### The pressure required for a chosen lattice parameter c in AlSbO4 (P3_121)

The lattice parameter c of AlSbO4 (P3_121) depends on the pressure. We seek the setting that gives 11.71 Å, within 0.02 Å, using calculations with PET-MAD-S 1.6 in UPET. The search is restricted to the settings at which runs can be performed, namely 0, 1.5, 3 and 6 GPa.

We begin at 0 GPa, which yields 11.83 Å.

Because pressure usually shortens the lattice parameters, a result that is too high tells us on which side of the current setting to look. The next run uses 3 GPa and yields 11.62 Å.

Drawing a straight line through the two most recent points, we expect the target at roughly 1.7 GPa. The closest setting we can use is 1.5 GPa. It gives 11.70 Å.

The result therefore meets the target within the tolerance. In total, three runs were needed.